This search sought the pressure giving LiInO2 (I4_1/amd) a birefringence of -0.0468, within 0.0020. All runs used PBEsol with VASP. Runs were possible only at 0, 5, 10 and 20 GPa.

The search started at 0 GPa, which gave -0.0110. The search opened at an extreme setting. The value there exceeded the target, so the next run moved inward to 10 GPa, which yielded -0.0377. The direction was right, the step too small. The next run, at 20 GPa, gave -0.0481. This was close enough to -0.0468 to end the search. In total it took three runs. Between the runs, -0.0468 itself corresponded to about 18.75 GPa, by interpolation.